Searching crystals of four elements for a given formation energy

Let's find a crystal among 13 crystals of four elements whose formation energy is −2.343 eV/atom, within 0.090 eV/atom. We run the unnamed code with PBE on one candidate at a time.

Each candidate's mean nearest-neighbour distance is already known from earlier calculations, and the table collects them:

| candidate | structure | mean nearest-neighbour distance (Å) |
|---|---|---|
| AlCuSeS | R3m | 2.2860 |
| In2Ag5AuO4 | Pm | 2.1124 |
| CuHgPb2O4 | P4/mmm | 2.1298 |
| CoIrRuSi6 | P3m1 | 2.3710 |
| Ba2YZn4O8 | Cmmm | 2.1115 |
| HfTi2VSe8 | Pmmm | 2.5239 |
| CoNiRuGe6 | P3m1 | 2.4693 |
| TiNbAl2Ni4 | R-3m | 2.5513 |
| LaNbInC | P6_3mc | 2.5301 |
| LuScAl2O6 | P2_1/c | 1.8584 |
| Ga4In4As7P | Pm | 2.5263 |
| ZrTi4V2N7 | R3m | 2.1135 |
| MnFeCoNi5 | P4/mmm | 2.4936 |

For crystals of four elements, earlier results suggest that a larger mean nearest-neighbour distance mostly goes with a higher formation energy. That tells us which candidate to try.

The first candidate is CoNiRuGe6, which gives −0.114 eV/atom. Too high. LuScAl2O6, whose mean nearest-neighbour distance is 1.8584 Å, is smaller in mean nearest-neighbour distance and gives −3.049 eV/atom. This is below the target. The next crystal is Ba2YZn4O8, whose mean nearest-neighbour distance of 2.1115 Å is larger. It gives −1.957 eV/atom. Let's take stock after three runs. Going by the results so far and the rule we used to steer the search, the crystal we want should have a mean nearest-neighbour distance between 1.8584 Å and 2.1115 Å. None of the candidates we haven't tried yet falls in that window, so the search ends here without a match. The closest we got was Ba2YZn4O8, at −1.957 eV/atom.